Goal: a mean nearest-neighbour distance of 1.918 Å, within 0.030 Å, among 11 crystals that contain indium. Candidates are calculated singly with r2SCAN in the unnamed plane-wave code.

The table below lists the mean atomic mass of every candidate, known beforehand.

| candidate | mean atomic mass (u) |
|---|---|
| LaInAg2 (Heusler) | 117.4 |
| In2FeF4 (I4/mmm) | 51.6 |
| In5Sb2P3 (R3m) | 91.1 |
| GaInCdSe4 (I-4) | 87.5 |
| InNi3Sn2 (P6/mmm) | 88.1 |
| RbInS2 (I4/mcm) | 66.1 |
| Sc3Al3GaIn4BN12 (P3) | 38.5 |
| YAl2InN4 (P-42m) | 39.2 |
| In4Ni7Au (P2/m) | 88.9 |
| InCu (CsCl type) | 89.2 |
| GaIn2As2P5 (R3m) | 60.4 |

Guide for the search: in earlier results for crystals that contain indium, a higher mean atomic mass mostly came with a larger mean nearest-neighbour distance.

The calculation for GaInCdSe4, the first candidate, gives 2.485 Å. Above the target: the next choice is In2FeF4, with a lower mean atomic mass of 51.6 u, giving 2.277 Å. The value exceeds the target. A crystal with a lower mean atomic mass is next, Sc3Al3GaIn4BN12 with 38.5 u, and it gives 1.917 Å. This crystal is the one sought, and the search ends.